Matching a prescribed formation energy within a set of crystals that contain zinc

Among 10 crystals that contain zinc, we search for one with a formation energy of −0.3943 eV/atom within 0.0600 eV/atom. Candidates are computed one by one using PBE in GPAW 26.7.0.

Known values of mean atomic mass for all candidates are given in the following table.

| candidate | structure | mean atomic mass (u) |
|---|---|---|
| MnZnO2 | Pmc2_1 | 38 |
| Zn4FeCu | P6/mmm | 63 |
| MgZnCdO3 | Cmc2_1 | 42 |
| Mn4ZnCdS8 | F-43m | 47 |
| ZrTiZn2O6 | C2/m | 37 |
| MgZnI4 | I4_1/amd | 100 |
| Ba3Zn3As2TeO14 | P321 | 48 |
| ZnSn2PbO6 | Cm | 61 |
| Zn2Cd5HgSe8 | P3m1 | 95 |
| Zn4Te3Se | P3m1 | 90 |

Guided by earlier results for crystals that contain zinc, in which a higher mean atomic mass mostly accompanies a higher formation energy, the search picks candidates accordingly. For Ba3Zn3As2TeO14, the first candidate, the calculated formation energy is −1.8445 eV/atom. A higher mean atomic mass is needed, and Zn2Cd5HgSe8 (95 u) is calculated next, returning −0.5798 eV/atom. Next is MgZnI4, whose mean atomic mass of 100 u is higher. Its result is −0.4046 eV/atom. This identifies the crystal sought, which concludes the search.